Which of the crystals that contain potassium has the wanted band gap

Problem: which of 11 crystals that contain potassium has a band gap of 5.116 eV, within 0.200 eV? The band gap is calculated with WC in FLEUR, one candidate at a time. All structures come from an earlier relaxation with PBE, a different method.

Known in advance is the mean atomic mass of every candidate:

```
candidate         structure  mean atomic mass (u)
KF                rock salt                 29.05
KCl               rock salt                 37.27
K2IBr                P4/mmm                 71.25
KBr               rock salt                 59.50
K8SeS3                Pm-3m                 40.66
KTlCl2               P4/mmm                 78.59
KYF4                   R-3m                 34.00
KPbCl3     cubic perovskite                 70.53
K2PbPBr                Cmmm                 79.25
KNaPbN2               P-4m2                 59.46
K4SnS4                P-43m                 44.82
```

Since earlier results for crystals that contain potassium mostly pair a higher mean atomic mass with a smaller band gap, this trend directs the search. For KNaPbN2, the first candidate, the calculation gives 0.000 eV. That is too low, so a crystal with a lower mean atomic mass comes next: KF, with a mean atomic mass of 29.05 u. It gives 5.973 eV. From the last two results, a linear estimate points to a mean atomic mass of about 33.41 u. Of the remaining crystals, KYF4, at 34.00 u, is nearest. It gives 7.151 eV. This is a step in the wrong direction: KYF4 does not follow the rule of thumb, showing that mean atomic mass is not the only factor. The search continues. To bring the value down, K4SnS4 is taken next, since its mean atomic mass is higher (44.82 u). The result is 1.760 eV. Next comes KCl, whose mean atomic mass of 37.27 u is nearest to 38.08 u, where a straight line through the last two results reaches the target. It gives 5.002 eV. Here the crystal meets the target of 5.116 eV, and no further candidates need checking.